Which of 12 crystals with the Heusler structure has a lattice parameter a of 6.52 Å, to within 0.03 Å? We calculate the lattice parameter a for one candidate at a time, using PET-OMAD-S in UPET.

The table below lists the mean atomic mass of each candidate, which is already known.

| candidate | mean atomic mass (u) |
|---|---|
| Mg2AgAu | 88.36 |
| LiAl2Rh | 40.95 |
| TiTaRu2 | 107.74 |
| MgZnCd2 | 78.63 |
| LiCu2Ge | 51.67 |
| HfInAu2 | 171.81 |
| VInFe2 | 69.36 |
| Mg2AgRh | 64.85 |
| LuZrRu2 | 117.08 |
| HfInAg2 | 127.26 |
| LuInAg2 | 126.38 |
| LiTiIr2 | 109.81 |

Earlier results for crystals with the Heusler structure show that those with a higher mean atomic mass mostly have a larger lattice parameter a. We use this to guide our choice.

The first candidate is HfInAu2. Its lattice parameter a comes out as 6.69 Å. We are above the target, so we go to HfInAg2, whose mean atomic mass is lower at 127.26 u. This gives 6.67 Å. Since the value is too high, we look for a lower mean atomic mass. TiTaRu2 has 107.74 u, and its result is 6.19 Å. Using a linear estimate from the last two results, the target should lie at a mean atomic mass of about 121.16 u. The nearest candidate left is LuZrRu2, at 117.08 u, which gives 6.51 Å. That falls within the tolerance, so the search among the crystals is complete.